I looked for the pressure at which ZrTi2GeO8 (Cm) has a density of 4.61 g/cm³, allowing 0.01 g/cm³ either way, using PET-OMat-S in UPET. As it stands, we can compute results at 0, 2.5, 5 and 10 GPa and at no other settings.

The first run, at 0 GPa, gave 4.37 g/cm³.

It is known that pressure raises the density. As the value was too low, the next run used 5 GPa, and the result was 4.49 g/cm³.

A linear estimate from the last two runs places the target at about 10.0 GPa. I ran the nearest available setting, 10 GPa, and obtained 4.61 g/cm³.

With this result the target is met within the tolerance, after three runs.